Calculations with G0W0@PBE in VASP 6.6.1 are used to find which of 14 crystals of space group I-4m2 has a minimum direct gap of 4.486 eV. Candidates are taken one by one, and a deviation of up to 0.100 eV is accepted. The structures come from an earlier relaxation with PBEsol. The mean atomic mass is already known for every candidate:

\begin{tabular}{lr}
\hline
candidate & mean atomic mass (u) \\
\hline
AlGa2Sb2P & 73.5 \\
Zn3Te2Se & 88.4 \\
TiGeO4 & 30.7 \\
LaAlS3 & 52.4 \\
ZrBN2Cl & 33.1 \\
Si2PbC3 & 49.9 \\
SiGeO4 & 27.5 \\
Si5Sn & 43.2 \\
Al2InN3 & 35.1 \\
ScTaO4 & 48.3 \\
SnBN2Cl & 38.6 \\
TiBN2Cl & 24.4 \\
LaV2InO8 & 40.3 \\
Al2InSb2As & 81.2 \\
\hline
\end{tabular}

The search relies on a trend seen in earlier results for crystals of space group I-4m2. Those with a higher mean atomic mass mostly have a smaller minimum direct gap.

The first candidate is Al2InN3. Its minimum direct gap comes out as 2.921 eV.

The value lies below the target, so the next candidate needs a lower mean atomic mass. SiGeO4, with 27.5 u, gives 6.598 eV.

A straight line through the last two results reaches the target at a mean atomic mass near 31.9 u. Next is TiGeO4, closest at 30.7 u, which gives 4.485 eV.

This is the crystal the search was aiming for.